## A wanted elastic constant C11 among crystals of two elements

Question: which of 11 crystals of two elements reaches an elastic constant C11 of 48 GPa, within 4 GPa? I answer it one calculation at a time, with PBE in GPAW. I start from the mean nearest-neighbour distances calculated earlier for each candidate.

\begin{tabular}{lr}
\hline
candidate & mean nearest-neighbour distance (Å) \\
\hline
Mg3Sc (Cu3Au type) & 3.1895 \\
Li3Pb (Fm-3m) & 2.9005 \\
TaMo2 (I4/mmm) & 2.7559 \\
K2Se (antifluorite) & 3.3448 \\
LaMg (CsCl type) & 3.4374 \\
GeSn (P3m1) & 2.6384 \\
AlAs (Pa-3) & 2.4397 \\
SrCl2 (fluorite) & 3.0516 \\
RbH (rock salt) & 3.0222 \\
ZnS (zinc blende) & 2.3557 \\
In2O (Pn-3m) & 2.2169 \\
\hline
\end{tabular}

My choice follows earlier results for crystals of two elements, in which the elastic constant C11 is mostly lower where the mean nearest-neighbour distance is larger.

The first calculation, for K2Se, gives 29 GPa. Too low a result was obtained, and the next candidate, Mg3Sc, was picked for its smaller mean nearest-neighbour distance of 3.1895 Å. Its result is 47 GPa. This crystal meets the target. Done after two runs.